This search addresses the biaxial strain in the (0001) plane at which LaCl3 (P6_3/m) attains a mean nearest-neighbour distance of 2.876 Å (tolerance 0.004 Å), using UPET 0.3.1 at the PET-OMat-S level. Runs could be performed at -4.5, -3, -1.5 and 0 % only.

At 0 %, a value of 2.957 Å is obtained. The value obtained so far was too high. Since stretching a crystal usually moves its atoms apart, the search was moved to -3 %, where 2.909 Å was obtained. Linear estimation based on the last two runs gives a setting of about -5.1 %. The run at -4.5 %, the closest available, results in 2.873 Å. With this value, the target of 2.876 Å is reached within the tolerance after three runs, and the search was stopped.